Which of 17 crystals with the rock-salt structure has a maximum zone-centre phonon frequency without LO shift of 424.88 cm⁻¹, within 10.00 cm⁻¹? We compute the maximum zone-centre phonon frequency without LO shift one candidate at a time with r2SCAN in VASP.

Earlier calculations give the bulk modulus of each candidate:

| candidate | bulk modulus (GPa) |
|---|---|
| TaSi | 170 |
| ScP | 102 |
| HfC | 253 |
| AlAs | 92 |
| ThN | 187 |
| RbCl | 17 |
| SrTe | 35 |
| BaO | 75 |
| SnAs | 73 |
| InTe | 46 |
| ThSe | 107 |
| HfN | 292 |
| TiGe | 118 |
| KF | 36 |
| MgO | 171 |
| NiO | 216 |
| BaSe | 38 |

For crystals with the rock-salt structure, earlier results mostly pair a higher bulk modulus with a higher maximum zone-centre phonon frequency without LO shift, and this guides the search.

First up is AlAs: 175.24 cm⁻¹.

Since the value is too low, we pick HfC with its higher bulk modulus (253 GPa) and obtain 420.25 cm⁻¹.

That is within tolerance. This crystal is the one looked for, and the search ends.